# Screening of crystals of space group P4/mmm by Debye temperature

Among 12 crystals of space group P4/mmm, a crystal with a Debye temperature of 146 K, within 20 K, is sought. Calculations with PET-OMat-S in UPET 0.3.1 are carried out for one candidate after another. The mean atomic mass of each candidate is already known and is listed below.

| candidate | mean atomic mass (u) |
|---|---|
| NbGaCo2 | 70 |
| TiCuRu2 | 78 |
| InFePd6 | 101 |
| Zr2ZnPd | 89 |
| ReMoO6 | 47 |
| HfTiC2 | 63 |
| Zr2NiPt | 109 |
| CsCu4As3 | 76 |
| Mn3FeNi4 | 57 |
| Sr2TiNbO6 | 41 |
| MnFe3Co2 | 57 |
| MnAlInNi | 64 |

Among crystals of space group P4/mmm, a higher mean atomic mass has mostly been found together with a lower Debye temperature in earlier results, and the selection was guided accordingly.

The first candidate is HfTiC2, and its Debye temperature comes out as 613 K.

Since the value is too high, a candidate with a higher mean atomic mass is chosen. Zr2NiPt (109 u) gives 157 K.

The target of 146 K is matched within the tolerance by this crystal, and the search was closed after two runs.